Selecting the strain along [010] under uniaxial stress for a given mean nearest-neighbour distance in Cr3AlB4 (Pmmm)

At which strain along [010] under uniaxial stress does the mean nearest-neighbour distance of Cr3AlB4 (Pmmm) come to 1.9588 Å, within a tolerance of 0.0004 Å? Calculations with SevenNet-l3i5, carried out in SevenNet, are used to answer this. Runs were possible at -1.5, 0, +1.5 and +3 % only, and the discussion below is confined to these settings.

A first run is made at 0 %, yielding 1.9620 Å.
At -1.5 %, the calculation gives 1.9588 Å. This setting was selected because the preceding value was too high and because stretching a crystal usually moves its atoms apart.
This is sufficiently close to the target value of 1.9588 Å, and the search ends here.